This search covers 11 crystals of space group Pm. The goal is a mean nearest-neighbour distance of 2.44 Å, within 0.04 Å. Candidates are calculated one at a time with HSE06 in VASP 6.6.1. Each candidate comes with a known mean atomic mass. Here are the values.

| candidate | mean atomic mass (u) |
|---|---|
| SnPbTeSe | 133.12 |
| Cs4Pb4I9Br3 | 137.11 |
| CuAg3Sb4S8 | 70.67 |
| GeSnTe2 | 111.63 |
| BiSb2As5Te6 | 113.77 |
| Si3CN4 | 19.04 |
| Si3Sn3N8 | 39.46 |
| MgZnCd2Te4 | 103.11 |
| Cu3AgSb4S8 | 65.13 |
| SiGe5N8 | 35.95 |
| Ba4ClF7 | 59.81 |

For crystals of space group Pm, earlier results link two properties. A higher mean atomic mass mostly comes with a larger mean nearest-neighbour distance. We pick candidates with this in mind. The first candidate is Si3Sn3N8. Its mean nearest-neighbour distance comes out as 1.81 Å. This is too low. So we pick a crystal with a higher mean atomic mass: CuAg3Sb4S8, with 70.67 u. It gives 2.44 Å. The result is close enough to the target. This crystal is the answer.